For ZnSnO3 (C2/m), which biaxial strain in the (100) plane brings the mean nearest-neighbour distance to 1.9926 Å, give or take 0.0007 Å? We find out by running PBE in VASP 6.6.1. Calculations can be done at -0.8, 0, +0.8 and +1.6 % and at no other settings.

We start at 0 % and get 1.9883 Å. The current value is too low. From physics, stretching a crystal usually moves its atoms apart, so the search moves on to +1.6 %. The result is 1.9946 Å. From a linear estimate, the target should lie near +1.09 %. The closest setting available is +0.8 %, giving 1.9912 Å. So the search ends without a match. Between +0.8 % and +1.6 % the result crosses 1.9926 Å, yet both results miss the tolerance. We report +0.8 %, which gives 1.9912 Å, as the closest. A linear estimate puts the target at about +1.13 %.